Which of 11 crystals of space group P4mm has a maximum zone-centre phonon frequency without LO shift of 812.5 cm⁻¹, within 10.0 cm⁻¹? We calculate the maximum zone-centre phonon frequency without LO shift for one candidate at a time with r2SCAN+rVV10 in the unnamed code. Before starting, we gather the mean nearest-neighbour distances of the candidates from earlier calculations, as shown in the table below.

| candidate | mean nearest-neighbour distance (Å) |
|---|---|
| Ba3HfTi2O9 | 2.1558 |
| TiSnPb2O6 | 2.0490 |
| CaSnO2 | 2.1825 |
| Ba2TiPbO6 | 2.1402 |
| BaSnO2 | 2.3128 |
| CuSnO2 | 1.9976 |
| LaBiI2O2 | 2.7149 |
| Ba2ZrTiO6 | 2.1386 |
| HfTiPb2O6 | 2.0409 |
| ZrTiPb2O6 | 2.0360 |
| SrSnO2 | 2.2465 |

Within crystals of space group P4mm, earlier results show the mean nearest-neighbour distances and maximum zone-centre phonon frequencies without LO shift mostly moving in opposite directions, with a larger mean nearest-neighbour distance usually meaning a lower maximum zone-centre phonon frequency without LO shift. This is what guides our choice. TiSnPb2O6 goes first, with a maximum zone-centre phonon frequency without LO shift of 772.3 cm⁻¹. To bring the result up, we choose ZrTiPb2O6, whose mean nearest-neighbour distance is smaller at 2.0360 Å. The calculation gives 806.0 cm⁻¹. This crystal meets the target of 812.5 cm⁻¹ within the tolerance, which ends the search after two runs.